This section determines the biaxial strain in the (001) plane at which the Fermi velocity of TiH2 (fluorite) equals 2.01 ×10⁵ m/s to within 0.03 ×10⁵ m/s, using PBEsol calculations in the unnamed plane-wave code. Only the settings -4.5, -3, -1.5 and 0 % are accessible to the calculations.

The search begins at −3 %, where the value is 2.50 ×10⁵ m/s.

This is too high, and a single run does not show in which direction to move. A second run is therefore made at −1.5 %, giving 2.03 ×10⁵ m/s. The target, 2.01 ×10⁵ m/s, is thus reached within the tolerance after two runs.